Goal: a transverse speed of sound of 3.0 km/s, within 0.1 km/s, among 8 crystals of space group Amm2. The transverse speed of sound comes from MACE-MPA-0 calculations in MACE, one candidate at a time.

The following table gives the known mean atomic mass for every candidate.

```
candidate,mean atomic mass (u)
Al2In4B2Sb3As5,79.7
Ni2Pd4Sn3,99.9
Ga2In2Sb3As,101.2
ScNbPb2O6,64.8
Al3NiCuRh,51.0
Sc3Ta3Al2N2,76.0
Ni2Pd4Ge3,84.6
ZnCdGe4O10,39.3
```

The choice is guided by earlier results for crystals of space group Amm2. In these, crystals with a higher mean atomic mass mostly have a lower transverse speed of sound.

1. Ga2In2Sb3As is calculated first and gives 2.0 km/s.
2. Since the value is too low, a lower mean atomic mass is needed. Al3NiCuRh has 51.0 u and gives 3.0 km/s.

So this is the crystal that fits the target of 3.0 km/s. The search ends after two runs.